The target is a minimum optical phonon frequency of 66 cm⁻¹, with a tolerance of 4 cm⁻¹. There are 9 crystals of space group R3m to choose from. We calculate them one at a time, with LDA in SIESTA.

Here is a table of the volume per atom for all candidates. The values come from earlier calculations.

| candidate | volume per atom (Å³) |
|---|---|
| AlBAsN | 12.2 |
| GaSe | 23.8 |
| MgPbSeC | 22.5 |
| MoS2 | 16.9 |
| MgSiSeC | 18.2 |
| NbBiC2 | 18.3 |
| Ga4TeSe2S | 24.4 |
| ReTeS | 19.7 |
| GaAlAs2 | 22.6 |

We can use earlier results for crystals of space group R3m. In these, a larger volume per atom usually comes with a lower minimum optical phonon frequency. So the volume per atom helps us choose.

1. We start with MoS2. The calculation gives 293 cm⁻¹.
2. This result is too high. So we pick a crystal with a larger volume per atom. We choose Ga4TeSe2S, whose volume per atom is 24.4 Å³. It gives 21 cm⁻¹.
3. A straight line through the last two results puts the target at a volume per atom of about 23.2 Å³. Of the remaining candidates, GaAlAs2 comes nearest (22.6 Å³), and it gives 65 cm⁻¹.

So this crystal matches the target of 66 cm⁻¹. We can stop the search now.